Which of 11 crystals that contain ruthenium has a density of states near the Fermi level of 1.459 states/eV per atom, within 0.030 states/eV per atom? We compute the density of states near the Fermi level one candidate at a time with r2SCAN in Quantum ESPRESSO. Structures were relaxed beforehand with PBE. Known values of the mean atomic mass for the candidates:

```
candidate    structure  mean atomic mass (u)
TiNb3Ru4        P4/mmm                 91.36
CoRu         CsCl type                 80.00
MnCoNiRu          Pmmm                 68.41
RuSi         NiAs type                 64.58
CoNiRuSi6         Imm2                 43.02
ScRu         CsCl type                 73.01
NiPtRu2           P2/m                113.98
Ru3Mo2            R-3m                 99.02
IrRuSi4         P4/mmm                 67.61
CoNiPdRu          Pmmm                 81.28
Sc2Cu3Ru3C2       P4mm                 60.78
```

The choice is guided by earlier results for crystals that contain ruthenium: where the mean atomic mass is higher, the density of states near the Fermi level is mostly higher.

1. The search begins with Ru3Mo2, at 1.186 states/eV per atom.
2. Since the value is too low, we pick NiPtRu2 with its higher mean atomic mass (113.98 u) and obtain 1.464 states/eV per atom.

The target, 1.459 states/eV per atom, is met within tolerance, so the search ends with this crystal after two runs.